Target: a minimum direct gap of 4.45 eV, within 0.10 eV. Candidates: 9 crystals of four elements. Method: PBE in the unnamed plane-wave code, one calculation per candidate. The table below shows each candidate's mean nearest-neighbour distance, as found in earlier calculations.

| candidate | structure | mean nearest-neighbour distance (Å) |
|---|---|---|
| Al2InSbP2 | P3m1 | 2.4499 |
| Li2MgNb2O7 | I4/mmm | 2.0286 |
| Ta2NbPO10 | Amm2 | 1.7640 |
| Si2GeCO8 | C2 | 1.5445 |
| Zn3Cd3Se5S | P3m1 | 2.5148 |
| Cs2SnPbI6 | P4/mmm | 3.4237 |
| SrHf2SnO6 | Amm2 | 2.1162 |
| Y4AlGaN6 | Cm | 2.0729 |
| CsAu3SbCl | P3m1 | 2.7795 |

Among crystals of four elements, a larger mean nearest-neighbour distance has mostly gone with a smaller minimum direct gap in earlier results. That is used here to pick candidates.

Candidate one is Y4AlGaN6, and it gives 1.96 eV. Since the value falls short, we turn to Si2GeCO8, with a smaller mean nearest-neighbour distance of 1.5445 Å. The result is 4.51 eV. This is the crystal we were looking for, found after two runs.